Tuning the volume per atom of CdCu2SnO4 (C2/m) through the biaxial strain in the (001) plane

This search aims to find the biaxial strain in the (001) plane at which CdCu2SnO4 (C2/m) attains a volume per atom of 14.64 Å³, to within 0.02 Å³, using MACE-MPA-0 calculations in MACE. Because the runs could be performed only at -1.5, -0.75, 0, +0.75 and +1.5 %, the search for the wanted value is restricted to these settings.

The first run, at 0 %, gives 14.75 Å³. The value so far was too high. Because stretching a crystal usually gives it more volume, the next run used -0.75 %, which gave 14.63 Å³. This meets the target of 14.64 Å³ within the tolerance, and the search stops. Interpolated between the calculated settings, the point giving exactly 14.64 Å³ lies at about -0.688 %.